Target: a refractive index of 2.684, within 0.040, among 10 crystals of two elements. Each candidate is calculated in turn with r2SCAN+D3(BJ)-ATM in the unnamed plane-wave code.

The candidates and their band gap, taken from earlier calculations:

| candidate | band gap (eV) |
|---|---|
| LiF (rock salt) | 10.5 |
| ZnS (wurtzite) | 2.8 |
| AlP (zinc blende) | 1.9 |
| V2O5 (Pmmn) | 2.1 |
| NaBr (rock salt) | 5.1 |
| MgS (rock salt) | 3.5 |
| SnO2 (I-42d) | 2.9 |
| BP (zinc blende) | 1.4 |
| ThO2 (fluorite) | 4.9 |
| ZnCl2 (R-3m) | 5.0 |

The choice was guided by earlier results for crystals of two elements: where the band gap is larger, the refractive index is mostly lower.

The search starts with V2O5, for which a refractive index of 2.266 is obtained. To bring the result up, BP is calculated next, with a smaller band gap of 1.4 eV. It gives 2.956. A straight line through the last two results puts the target at a band gap of about 1.7 eV. Of those left, AlP comes nearest (1.9 eV) and gives 2.705. The search is complete after three runs: AlP gives 2.705.